# A search for a wanted volume per atom among crystals of three elements

There are 12 crystals of three elements to choose from. The aim is a volume per atom of 24.7 Å³, within 0.7 Å³. Candidates are calculated one after the other with MACE-MPA-0 in MACE 0.3.16.

Before the search, the mean atomic mass is known for all candidates. Here are the values.

| candidate | structure | mean atomic mass (u) |
|---|---|---|
| Tl3AsS3 | R3m | 112.0 |
| TiIrO4 | Cmmm | 50.7 |
| ZrTiC2 | R-3m | 40.8 |
| CoAuPb4 | I422 | 180.8 |
| LaTaO4 | P2_1/c | 64.0 |
| SmAuSn | P6_3mc | 155.3 |
| Al2BiAs | R3m | 84.5 |
| ZrSiC2 | R3m | 35.8 |
| ZrMo3N4 | P2/m | 54.4 |
| RbAu3O2 | P-3m1 | 118.1 |
| Al6As5P | P3m1 | 47.3 |
| Cd5SeS4 | Cm | 76.9 |

Within crystals of three elements, crystals with a higher mean atomic mass mostly show a larger volume per atom. This comes from earlier results. It guides which candidate we try.

The search begins with Al6As5P, which gives 23.0 Å³. The result is too low. The search moves to a higher mean atomic mass. The next candidate is ZrMo3N4, at 54.4 u. It yields 10.7 Å³. ZrMo3N4 did not bring the value closer to the target. The rule of thumb fails in this case. So the mean atomic mass does not settle everything. We go on with the search. Since the result is too low, the next candidate has a higher mean atomic mass. It is SmAuSn, whose mean atomic mass is 155.3 u. The calculation gives 24.9 Å³. This crystal meets the target within the tolerance. No further candidates are needed.